# Finding the strain along [11-20] under uniaxial stress that gives BaSrTe2 (R-3m) a wanted volume per atom

At which strain along [11-20] under uniaxial stress does the volume per atom of BaSrTe2 (R-3m) reach 39.30 Å³, within 0.03 Å³? We answer this with PBEsol calculations in the unnamed plane-wave code. The choice is limited to -1.5, 0, +1.5 and +3 %, the only settings at which runs can be made.

The search begins at 0 %, which gives 38.86 Å³. The value is too low. Since stretching a crystal usually gives it more volume, the next setting to try is +3 %, which gives 39.30 Å³. That is close enough to the target of 39.30 Å³, and we are done after two runs.